I want to find the thickness of a film with (100) faces at which MgAg2GeTe4 (I-42m) has a minimum direct gap of 0.50 eV, to within 0.03 eV. The runs use r2SCAN in the unnamed plane-wave code. For reference, the settings that can be run are 6.3, 9.5, 12.7 and 15.8 Å. Values in between cannot be computed directly.

First run: at 6.3 Å, the value is 1.68 eV. The value from the first run, taken at an end of the range, was too high. The settings left to try all lie on the same side of it. Of these, 9.5 Å is next, with a result of 0.60 eV.

Still short of the target in the same direction. The run at 15.8 Å gives 0.41 eV. The results at 9.5 Å and 15.8 Å bracket the target. A run at 12.7 Å, between the two, gives 0.48 eV. This meets the target of 0.50 eV within the tolerance, which ends the search.